### Se2C (rutile): finding the pressure that gives a chosen lattice parameter a

At what pressure does the lattice parameter a of Se2C (rutile) reach 5.080 Å, within 0.030 Å? Calculations with HSE06+D3 in VASP 6.6.1 answer this question. The settings open to calculation are 0, 1, 2, 3 and 4 GPa.

Starting at 0 GPa, we obtain 5.808 Å. The current value is too high. Since pressure usually shortens the lattice parameters, the setting should move accordingly. The next run uses 2 GPa. Its value is 5.204 Å. The target is still ahead. The next setting, 4 GPa, gives 5.010 Å. A linear estimate from the last two runs puts the target near 3.3 GPa. We run at 3 GPa, the closest available setting, and obtain 5.095 Å. The result falls within the tolerance around the target. The search is complete after four runs.